**Locating the biaxial strain in the (11-20) plane at which Mn3TeO6 (R-3) attains a given mean nearest-neighbour distance**

Using UPET with PET-OMat-S, we determine the biaxial strain in the (11-20) plane at which the mean nearest-neighbour distance of Mn3TeO6 (R-3) comes to 2.0119 Å, allowing a tolerance of 0.0007 Å. Runs are limited to -2.25, -1.5, -0.75 and 0 %, and no intermediate settings are available.

The first run, at 0 %, gives 2.0168 Å. Physically, stretching a crystal usually moves its atoms apart. As the value so far is too high, the next run was made with -0.75 %, which yields 2.0119 Å. With this, the target of 2.0119 Å is met within the tolerance, and the search stops here.